### Screening crystals of space group Amm2 for a target minimum optical phonon frequency

I want to find, among 12 crystals of space group Amm2, one with a minimum optical phonon frequency of 110 cm⁻¹, within 3 cm⁻¹. I compute the candidates one after another with PET-OMat-S in UPET 0.3.1.

Known values of the bulk modulus, from earlier calculations, for each candidate:

| candidate | bulk modulus (GPa) |
|---|---|
| Co7Cu3 | 175 |
| TaNb5P6 | 188 |
| Mn3Ni3Ge2 | 93 |
| Ga4SbAs2P | 57 |
| AlB3P4 | 123 |
| Co3Cu3Sn2 | 131 |
| Al2NiCu2Ag3 | 117 |
| Mg5Ag3 | 51 |
| Fe4CoNi2Pd | 151 |
| Ni5RhMo2 | 228 |
| Cd3NiS4 | 54 |
| Zn2CdNiO4 | 103 |

In earlier results for crystals of space group Amm2, the ones with a higher bulk modulus have mostly shown a higher minimum optical phonon frequency. This guides which candidate I try next.

I begin with Al2NiCu2Ag3 and obtain a minimum optical phonon frequency of 55 cm⁻¹. The value is below the target. I move to Ni5RhMo2, whose bulk modulus is higher (228 GPa), and obtain 118 cm⁻¹. Too high. The next candidate has a lower bulk modulus: TaNb5P6 (188 GPa). The result is 109 cm⁻¹. With this crystal the target is met, and I end the search after three runs.